Screening crystals of four elements by their Young's modulus

Our goal is a Young's modulus of 72.89 GPa, within 3.00 GPa, and the candidates are 12 crystals of four elements. Each is calculated separately with LDA using CP2K. Earlier calculations give the mean nearest-neighbour distance of each candidate, and these values are listed in the table below.

| candidate | structure | mean nearest-neighbour distance (Å) |
|---|---|---|
| GeSnTeSe | Pmm2 | 2.80 |
| AlInBSb3 | Cc | 2.42 |
| AlGaIn2O6 | P-6m2 | 1.95 |
| GeSn2Te3Se | Cm | 2.82 |
| AlGa2SbP2 | Imm2 | 2.41 |
| Al2CuAgTe4 | I-42m | 2.58 |
| AlGaIn2S6 | R3 | 2.43 |
| Al3GaSb2As2 | Cmm2 | 2.51 |
| SnSb2Te2Se2 | R3m | 2.90 |
| GeBi2Te2S2 | R3m | 2.85 |
| Cd2Sn2AsP3 | C2 | 2.51 |
| Al2GaInSb4 | P-4m2 | 2.66 |

Since earlier results for crystals of four elements show that a larger mean nearest-neighbour distance mostly goes with a lower Young's modulus, the mean nearest-neighbour distance of each candidate serves as a guide in choosing which one to try. The first candidate is AlGaIn2O6, and its Young's modulus comes out as 227.31 GPa. Because the last value is too high, the next candidate should have a larger mean nearest-neighbour distance. GeSnTeSe, at 2.80 Å, is chosen and yields 47.61 GPa. Drawing a straight line through the two latest results, we expect the target near a mean nearest-neighbour distance of 2.68 Å. The closest remaining candidate is Al2GaInSb4 (2.66 Å), which yields 75.48 GPa. With that, the search is over, since this crystal matches the target within the tolerance after three runs.